Volume per atom of crystals of space group Cm that contain oxygen and selection of a candidate

For 10 crystals of space group Cm that contain oxygen, the task is to find one whose volume per atom equals 13.774 Å³ within 0.100 Å³, by calculating the volume per atom of single candidates in VASP with r2SCAN. The mean atomic mass of each candidate is already known and is listed below.

```
candidate       mean atomic mass (u)
CaZn3O4                         37.5
CrW3O12                         49.7
Si2Sn2SO7                       36.5
Ba3SrSn2O8                      61.8
LuNb2AlO8                       43.0
TiGeN2O                         32.9
Sc2Al3InCu3O12                  31.8
Mg2ZnCd5O8                      50.3
La3LuO6                         68.8
BaSrAs2O6                       47.1
```

Earlier results for crystals of space group Cm that contain oxygen show that those with a higher mean atomic mass mostly have a larger volume per atom. This is used to guide the choice of candidates.

The search begins with LuNb2AlO8, giving 13.363 Å³. To bring the value up, the next pick had a higher mean atomic mass. It was CrW3O12, whose mean atomic mass was 49.7 u, and the result was 13.722 Å³. The value falls within the tolerance, so the search was stopped at this crystal.